Here we ask which of 12 films that contain germanium comes within 0.060 eV of a work function of 3.270 eV. Calculations with r2SCAN in the unnamed code are run for one candidate after another. Earlier calculations give us a starting point: the mean nearest-neighbour distance of each candidate, shown in the table below.

```
candidate,crystal structure,film,mean nearest-neighbour distance (Å)
Sc5GeTe4(110),I4/m,12.9 Å,2.7599
CaNiGe(100),P4/nmm,10.3 Å,2.5175
NiPtSiGe(010),Pmn2_1,10.8 Å,2.3714
LaCo2Ge2(100),I4/mmm,8.0 Å,2.4283
MoGeO2(11-20),R-3m,5.6 Å,2.0260
ThGe2(100),Cmmm,6.0 Å,2.7581
CuGe2As3(010),Cc,11.9 Å,2.3611
Si2GeC(11-20),P3m1,5.1 Å,1.9785
TaGe4Sn3(100),–,"11 Å, Ta at the surface",2.6022
YRh2Ge2(100),I4/mmm,4.1 Å,2.4672
V2Ru3Ge2(11-20),R3m,6.2 Å,2.4653
TiVSi2Ge2(110),F222,4.1 Å,2.4053
```

When choosing among films that contain germanium, it helps that a larger mean nearest-neighbour distance has mostly gone with a smaller work function in earlier results for such crystals. We let this guide the search.

1. The first candidate is TiVSi2Ge2(110), and its work function comes out at 4.369 eV.
2. The result is above the target. We therefore move to a larger mean nearest-neighbour distance and try Sc5GeTe4(110) (2.7599 Å), which gives 3.250 eV.

This is the crystal that meets the target, found after two runs.